Search for the strain along [001] under uniaxial stress at which TiO2 (I4_1/amd) reaches a given band gap

Goal: a band gap of 2.534 eV for TiO2 (I4_1/amd), within 0.005 eV, by varying the strain along [001] under uniaxial stress. All runs use r2SCAN in VASP 6.6.1. Calculations can be run at -2.25, -1.5, -0.75 and 0 % and at no other settings.

The search starts at −0.75 % with a result of 2.501 eV. The result lies below the target, and a single run gives no direction. The run at 0 % gives 2.534 eV. The result lies within the tolerance of the target, and the search stops after two runs.